# Al3Ga3As2P4 (Pmm2): adjusting strain along [010] under uniaxial stress to reach a chosen mean nearest-neighbour distance

We look for the strain along [010] under uniaxial stress that gives Al3Ga3As2P4 (Pmm2) a mean nearest-neighbour distance of 2.3927 Å, to within 0.0005 Å, using SevenNet-l3i5 in SevenNet. The only settings we can calculate are -1, 0, +1 and +2 %.

Starting point 0 %. Result: 2.3959 Å. The current value is too high. Because stretching a crystal usually moves its atoms apart, the search continues with −1 % and gets 2.3926 Å. The value is close enough to 2.3927 Å, so the search closes after two runs.